Using r2SCAN in VASP, we look for the biaxial strain in the (001) plane that brings the volume per atom of AlGaIn3As3P2 (Cm) to 25.121 Å³, within 0.050 Å³. Keep in mind, though, that runs are possible at 0, +1, +2 and +3 % and nowhere in between.

First we try 0 %. That gives 24.946 Å³.
What we have so far is too low. Physics helps here: stretching a crystal usually gives it more volume. Following that, the next setting is +2 %, and it gives 25.471 Å³.
From the last two runs, a straight line suggests about +0.7 %. So +1 % is next, being the nearest we have, and it comes out at 25.218 Å³.
What we end up with is a target, 25.121 Å³, caught between 0 % and +1 %, two adjacent settings whose results both miss it by more than the tolerance. Of the two, +1 % comes closer, giving 25.218 Å³, and a linear estimate between them places the target at about +0.6 %.

The following table lists each of these runs, from the first one to the last.

| strain (%) | volume per atom (Å³) |
|---|---|
| 0 | 24.946 |
| 2 | 25.471 |
| 1 | 25.218 |